Here's the question. At what biaxial strain in the (11-20) plane does the density of NbSiC2 (P3m1) reach 4.68 g/cm³, within 0.01 g/cm³? We answer it with PET-OMat-S calculations in UPET 0.3.1. The choices are -1.2, 0, +1.2 and +2.4 %. Those are the only settings we can run.

Start with 0 %. It comes out at 4.84 g/cm³.

So far the value is too high. We know that stretching a crystal usually lowers its density. So the next setting is +1.2 %. It gives 4.76 g/cm³.

Draw a straight line through the last two runs. It hits the target at about +2.4 %. The nearest setting we can use is +2.4 %. There we get 4.68 g/cm³.

This one is within the tolerance. So we are finished. It took three runs.